At which strain along [0001] under uniaxial stress does the phonon-limited electron mobility at 300 K across the stress of GaInN2 (R3m) come to 2676.43 cm²/(V s), within 30.00 cm²/(V s)? The question is addressed by calculations with PBEsol, carried out in Quantum ESPRESSO 7.5. The mobility also draws on other calculations: HSE06 bands from VASP, and GGA electron–phonon couplings from Quantum ESPRESSO. Because the runs were restricted to -1.5, 0, +1.5 and +3 %, intermediate settings are not considered here.

The first run, at 0 %, gives 2497.27 cm²/(V s). With the result below the target and no direction yet known, a second run at -1.5 % is needed. It gives 2387.78 cm²/(V s). Drawing a straight line through the two most recent results puts the target near +2.5 %. The closest setting that can be used, +3 %, yields 2891.56 cm²/(V s). From a straight line through the latest two points, the target is expected at about +1.1 %. The next run therefore uses +1.5 %, the closest available setting, and yields 2677.34 cm²/(V s). Since the target of 2676.43 cm²/(V s) is met within the tolerance, the search stops here.